Dependence of the volume per atom of WMo3Te8 (Pmm2) on biaxial strain in the (010) plane

At what biaxial strain in the (010) plane does the volume per atom of WMo3Te8 (Pmm2) come to 25.41 Å³, within 0.08 Å³? Calculations with r2SCAN+rVV10 in VASP 6.6.1 answer this. The computed data cover only the settings -2, -1, 0, +1 and +2 %.

Run one, at 0 %, gives 25.79 Å³. The result is too high, and because stretching a crystal usually gives it more volume, the correction points toward -1 %. The run there gives 25.40 Å³. This meets the target within the tolerance and concludes the search.